Calculations with PBE in VASP 6.6.1 are used to find out at which strain along [001] under uniaxial stress the band gap of SnSiO4 (I4_1md) equals 2.086 eV, to within 0.010 eV. Calculations are possible at -0.5, 0, +0.5 and +1 %. Settings in between these values are not covered.

The first run, at 0 %, gives 2.114 eV.

The value is too high. Since one run alone does not tell which direction lowers it, a second run follows at +0.5 %, giving 2.055 eV.

The search ends without a setting inside the tolerance. Between 0 % and +0.5 %, two adjacent settings, the result passes through 2.086 eV, yet neither run is close enough. The nearer one is 0 %, giving 2.114 eV, and a linear estimate puts the target at roughly +0.24 %.